For Al2SbAs (P3m1), we search for the biaxial strain in the (0001) plane at which the band gap equals 1.081 eV within 0.010 eV. All runs use mBJ in VASP 6.6.1. The structures come from a prior relaxation with PBEsol. The set of possible settings consists of -2, -1, 0, +1 and +2 % and nothing in between.

At 0 %, the first calculation yields 0.975 eV. The result lies below the target. To find the direction, we run at +1 %, which yields 0.904 eV. We reverse direction and run at -1 %, which gives 1.035 eV. The linear estimate from the last two runs points to about -1.7 %. We run at -2 %, the closest available setting, and obtain 1.080 eV. With this run the target 1.081 eV is met within the tolerance. The search is complete after four runs.